At what biaxial strain in the (001) plane does the strain normal to the plane of BN (zinc blende) come to 1.0 %, within 0.1 %? To find out, we ran PBEsol calculations in VASP at several settings. The settings open to us are -2, -1, +1 and +2 %, and no runs are possible in between.

The first run, at -1 %, gives 0.5 %. Our current value is too low. Physics points the way here: a crystal that is stretched in a plane usually gets thinner across it. Following that, we moved to -2 % and obtained 0.9 %. That is close enough to the target of 1.0 %, and no further runs are needed.